### Adjusting pressure to reach a set volume per atom for AlB3As4 (Imm2)

The volume per atom of AlB3As4 (Imm2) is to be brought to 15.078 Å³ (tolerance 0.030 Å³) by varying the pressure. Each run uses LDA in CP2K. Runs can be set up at 0, 1.5, 3 and 4.5 GPa. Intermediate settings are not possible.

Run 1, at 4.5 GPa, gives 14.659 Å³.

Current value: too low. Since pressure lowers the volume per atom, the next setting is 1.5 GPa. Result: 15.058 Å³.

The target was 15.078 Å³, and this result is within tolerance. Done.